I had 10 crystals that contain carbon and wanted one with a c-axis phonon-limited resistivity at 300 K of 13.3 μΩ cm, give or take 3.0 μΩ cm. Using PBEsol in the unnamed code, I calculated the c-axis phonon-limited resistivity at 300 K for one candidate after another. The table below lists the Fermi velocity for every candidate, taken from earlier calculations.

```
candidate        mean Fermi velocity (×10⁵ m/s)
Hf2CO (P-3m1)                              4.11
HfTaC2 (P4/mmm)                            7.99
Ti2AlC (R3m)                               4.07
TaMoCO (P3m1)                              3.82
TaNbCN (R3m)                               7.75
TaVC2 (R-3m)                               4.98
Ti2CN (P-6m2)                              4.50
AlWMoC (P3m1)                              3.47
Mo2AlC (P-6m2)                             3.61
ZrHfCN (R3m)                               8.49
```

Among crystals that contain carbon, earlier results suggest that a higher Fermi velocity mostly goes with a lower c-axis phonon-limited resistivity at 300 K. That gave me a way to choose.

1. The search opens with TaNbCN, whose c-axis phonon-limited resistivity at 300 K turns out to be 41.7 μΩ cm.
2. The result is above the target, so I picked ZrHfCN, whose Fermi velocity is higher at 8.49 ×10⁵ m/s. It gives 11.1 μΩ cm.

That meets the target of 13.3 μΩ cm, so this crystal is the one.